Finding the share of Se replaced by Te that gives GaInSeS (P-6m2) the wanted lattice parameter a

This memo records a search for the share of Se replaced by Te at which GaInSeS (P-6m2) reaches a lattice parameter a of 3.9371 Å, give or take 0.0070 Å. All runs use PET-OMat-S+D3(BJ) in UPET 0.3.1. I can run the calculation at 0, 16.7, 50, 83.3 and 100 % and at no other setting.

Starting point: 16.7 %, with a result of 3.8350 Å. Too low. A single run gives no direction, so I added a run at 83.3 % and got 3.9324 Å. The run at 83.3 % gives 3.9324 Å and meets the target. In total I needed two runs.